The aim was to find the pressure that brings the volume per atom of GaInP2 (P3m1) to 22.24 Å³, within a tolerance of 0.02 Å³, on the basis of PBEsol calculations carried out in VASP. Runs can be carried out only at 0, 0.5, 1 and 1.5 GPa, with no intermediate settings.

The search starts at 0 GPa with a result of 22.68 Å³. So far the value is too high. It is known that pressure lowers the volume per atom, and the search therefore continues with 0.5 GPa, for which we obtain 22.53 Å³. The linear estimate based on the last two runs is about 1.47 GPa, and the closest setting that can be used, 1.5 GPa, gives 22.24 Å³. This agrees with the target of 22.24 Å³ within the tolerance, and the search therefore ends here.